We seek the biaxial strain in the (001) plane that brings the strain normal to the plane of Zr2TiMoN4 (I-4m2) to -0.425 %. The tolerance is 0.080 %. Calculations use r2SCAN in VASP. Calculations are available only at -2, -1, +1 and +2 %.

Run one uses +2 % and gives -0.811 %. Because a crystal that is stretched in a plane usually gets thinner across it, a result that is too low points to -1 %. That setting gives 0.428 %. A straight line through the last two points meets the target near +1.1 %. We take +1 %, the nearest setting, which gives -0.414 %. This value is close enough to -0.425 %. The search is complete after three runs.